The question here concerns NiSi2 (fluorite): for what pressure is its density equal to 4.97 g/cm³, within 0.02 g/cm³? I address it with PBE, as implemented in VASP. Calculations are available only at the following settings: 0, 4, 8 and 12 GPa.

The first run, at 0 GPa, gives 4.73 g/cm³. The value so far is too low. Since pressure raises the density, I move to 4 GPa, which gives 4.85 g/cm³. On a linear estimate from the last two runs, the target lies at about 8.0 GPa. The next run was therefore at 8 GPa, which is as close as the settings allow, and it gives 4.97 g/cm³. With this result inside the tolerance, no further runs are needed. The search took three runs.